Selecting, from crystals of space group P3_121, a crystal of given band gap

The aim is to identify which of 14 crystals of space group P3_121 has a band gap of 3.9 eV, to within 0.3 eV. The band gap is calculated with PBE in VASP, one candidate at a time. For each candidate, the volume per atom has been determined in previous calculations, as summarised in the table below.

| candidate | volume per atom (Å³) |
|---|---|
| AlAsO4 | 14.6 |
| GaBiO4 | 16.9 |
| BeCl2 | 21.8 |
| CdS | 23.2 |
| NiPO4 | 13.8 |
| ZnS | 16.7 |
| VO2 | 18.8 |
| BPO4 | 10.0 |
| GaPO4 | 13.6 |
| HgTe | 33.7 |
| BAsO4 | 10.9 |
| BeF2 | 11.9 |
| GaAsO4 | 14.7 |
| GaSbO4 | 16.5 |

The choice of candidates draws on earlier results for crystals of space group P3_121, which indicate that a larger volume per atom mostly goes together with a smaller band gap. Starting with GaAsO4, the calculated band gap is 3.1 eV. This value is too low, so a crystal with a smaller volume per atom is considered next: GaPO4, whose volume per atom is 13.6 Å³. It gives 4.4 eV. The result is above the target, which points to a crystal with a larger volume per atom. For AlAsO4, with a volume per atom of 14.6 Å³, the value obtained is 3.9 eV. This crystal is therefore the one that was sought, and the search ends after three runs.